This search looks for the pressure that gives Ni3Si (Cu3Au type) a volume per atom of 10.699 Å³, within 0.020 Å³. All runs use revPBE in GPAW. Only a fixed set of settings is available for runs, namely 0, 2.5, 5 and 10 GPa.

Our first run is at 0 GPa, with a result of 10.962 Å³. The value so far is too high. Since pressure lowers the volume per atom, the next setting to try is 2.5 GPa, and it gives 10.833 Å³.

A linear estimate from the last two runs gives about 5.1 GPa. The nearest setting we can use is 5 GPa, and it gives 10.712 Å³. This falls inside the tolerance, so the search is finished.